The aim is to find the volume per atom at which PbSe (rock salt) has a pressure of 0.3 GPa, within 0.1 GPa. Method: PBE0 in the unnamed plane-wave code. Runs are possible only at the following settings: 28.097, 28.669, 28.713, 29.244 and 29.466 Å³.

The first run, at 28.097 Å³, gives 2.6 GPa. The current value is too high. It is known that a smaller volume means a higher pressure. This points to 28.669 Å³, and the run there gives 1.4 GPa.

A straight line through the two latest runs points to about 29.193 Å³. The run at 29.244 Å³, closest to it, gives 0.3 GPa. Close enough to the target. Search finished after three runs.